There are 9 crystals that contain gallium to choose from. We want one whose minimum direct gap is 4.81 eV, within 0.10 eV, and we calculate one candidate at a time with CAM-B3LYP in VASP 6.6.1. The crystal structures were relaxed beforehand with r2SCAN, a different method from the one used for these values. We start from what is known. The following table lists the mean atomic mass of each candidate.

```
candidate          mean atomic mass (u)
Al5Ga3As4P4 (Cm)                   48.0
LuGaIn2O6 (P-6m2)                  57.0
GaInAg2S4 (I-42m)                  66.1
GaP (zinc blende)                  50.3
AlGa3Sb4 (P-43m)                   90.4
Ga3SbAsP (Cm)                      72.8
Al5Ga3Sb4As4 (Cm)                  70.7
AlGa4In3As8 (Pm)                   78.1
Ga3Sb2As (Imm2)                    87.9
```

We can make use of earlier results for crystals that contain gallium. In those, the mean atomic mass and the minimum direct gap mostly move in opposite directions, so a higher mean atomic mass points to a smaller minimum direct gap. Our first calculation is for Ga3SbAsP. The minimum direct gap is 3.57 eV. That is too low, so next we pick a crystal with a lower mean atomic mass: LuGaIn2O6, at 57.0 u. It gives 6.37 eV. Drawing a straight line through the last two results, we expect the target near a mean atomic mass of 65.8 u. The closest remaining candidate is GaInAg2S4 at 66.1 u, and it gives 4.17 eV. In all, three runs were made, and none produced the crystal we were after. The rule that steered the search, read together with these results, places the wanted mean atomic mass between 57.0 u and 66.1 u. No untried candidate has a value there. The closest was GaInAg2S4, at 4.17 eV.